## Finding the biaxial strain in the (001) plane that gives Li2ZnSnSe4 (I-4) a set density

The task was to find the biaxial strain in the (001) plane that brought the density of Li2ZnSnSe4 (I-4) to 4.22 g/cm³, within 0.01 g/cm³. Calculations were done with PBE in VASP. Only the settings -1, 0, +1 and +2 % were accessible to the calculations.

The search began at 0 %, with a result of 4.18 g/cm³.

The value was too low. Since stretching a crystal usually lowers its density, the next run used -1 %, which gave 4.22 g/cm³. The value was within the tolerance, which ended the search.